Identifying a crystal with the required band gap among crystals that contain oxygen

This section describes a search among 12 crystals that contain oxygen for one whose band gap equals 1.57 eV, within 0.20 eV. Each candidate is calculated individually with RPBE+D3 in GPAW 26.7.0.

The known values of mean atomic mass for the candidates are given below.

```
candidate  structure  mean atomic mass (u)
NaLiCl2O8       Amm2                  19.1
AlGaIn2O6         R3                  42.2
KLaSn2O6      P4/mmm                  51.1
LiBiO3          R-3c                  52.8
Ca2SeO        P4/mmm                  43.8
NaClO4          Cmcm                  20.4
ZnO         wurtzite                  40.7
AlInO3           R3c                  38.0
SiO2          rutile                  20.0
Al2GaInO6         R3                  33.5
GeO2          rutile                  34.9
GaInO3           R32                  46.5
```

Earlier results for crystals that contain oxygen show that those with a higher mean atomic mass mostly have a smaller band gap. This relation is used to guide the choice of candidates.

The first calculation is carried out for KLaSn2O6 and yields a band gap of 1.24 eV. Being below the target, this result points to a crystal with a lower mean atomic mass. GaInO3, whose mean atomic mass is 46.5 u, gives 1.46 eV. This crystal meets the criterion, and no further candidates need to be examined.